The task is to find which of 12 crystals that contain strontium has a formation energy of -2.633 eV/atom, within 0.100 eV/atom. The formation energy is calculated for one candidate at a time with vdW-DF-C09 in SIESTA.

For each candidate, the mean nearest-neighbour distance is available from earlier work and is summarised here.

\begin{tabular}{lrr}
\hline
candidate & structure & mean nearest-neighbour distance (Å) \\
\hline
Sr2CuS3 & Immm & 2.5299 \\
Sr2TaBiO6 & P2\_1/c & 2.1446 \\
Sr3SiO & Pm-3m & 2.7020 \\
SrHfO3 & P4/mbm & 2.1777 \\
Sr2HfRuO6 & C2/m & 2.1032 \\
SrZrO3 & cubic perovskite & 2.2411 \\
Sr3VO4 & Pm-3m & 2.4768 \\
SrCaSn & Pnma & 3.2527 \\
SrHfO3 & cubic perovskite & 2.2228 \\
SrGa2P2 & P6\_3/mmc & 2.5709 \\
SrHfPt2 & Amm2 & 2.7823 \\
Sr2HfTiO6 & Fm-3m & 2.1371 \\
\hline
\end{tabular}

Among crystals that contain strontium, a larger mean nearest-neighbour distance has in earlier results mostly gone with a higher formation energy, and the selection is made accordingly.

Starting with SrHfO3 (cubic perovskite), the result was -3.674 eV/atom. As the value is too low, the search moved to a larger mean nearest-neighbour distance, choosing Sr3VO4 (2.4768 Å). The calculation gave -2.598 eV/atom. The result matches the target of -2.633 eV/atom, so this is the crystal that was looked for. The search took two runs.